## Adjusting strain along [100] under uniaxial stress to set the volume per atom of Pd2Pt2Si3Ge (Pm)

Calculations with PBEsol in VASP were used to find the strain along [100] under uniaxial stress at which the volume per atom of Pd2Pt2Si3Ge (Pm) came to 14.94 Å³, to within 0.01 Å³. Runs were available for -3.6, -2.4, -1.2 and 0 %, and only for these.

The search began at 0 %, which gave 15.04 Å³. -2.4 % was run next and gave 14.92 Å³. It lay on the side indicated by physics, since stretching a crystal usually gives it more volume and the value so far had been too high. Since the results at -2.4 % and 0 % bracketed the target, the next run was at -1.2 %, which lies between them. The result was 14.98 Å³. For the target of 14.94 Å³, the search stopped at the neighbouring settings -2.4 % and -1.2 %, whose results lay on opposite sides of it and outside the tolerance. Of these, -2.4 % came closer, with 14.92 Å³. A straight-line estimate between the two gave about -2.0 %.